### Searching crystals that contain tantalum for a given maximum zone-centre phonon frequency without LO shift

This search looks for a crystal with a maximum zone-centre phonon frequency without LO shift of 869.33 cm⁻¹, within 20.00 cm⁻¹, among 10 crystals that contain tantalum. The maximum zone-centre phonon frequency without LO shift is calculated with PET-OMAD-S in UPET, one candidate at a time.

The mean atomic mass of every candidate is already known and is listed below.

| candidate | mean atomic mass (u) |
|---|---|
| Ta3Nb (P4/mmm) | 158.94 |
| TaNbAs2 (R-3m) | 105.92 |
| Zr2TaC2N (P3m1) | 66.90 |
| Hf2TaC2N (P-3m1) | 95.99 |
| TaGaC2 (P6_3mc) | 68.67 |
| TaN (P6_3/mmc) | 97.48 |
| Ta2NbBiO10 (Pm) | 58.84 |
| TaNbAg2 (P4/mmm) | 122.40 |
| Ti3TaSi2Ge2 (Pmmm) | 65.75 |
| TaMoN2 (P-6m2) | 76.23 |

Earlier results cover crystals that contain tantalum. They show that a higher mean atomic mass mostly comes with a lower maximum zone-centre phonon frequency without LO shift. The workflow uses this to pick candidates.

The first calculation is for TaMoN2. The maximum zone-centre phonon frequency without LO shift is 574.73 cm⁻¹. The value falls short of the target. A crystal with a lower mean atomic mass is chosen next: Ta2NbBiO10, at 58.84 u. It gives 865.29 cm⁻¹. The sought crystal has been found. No further candidates are checked.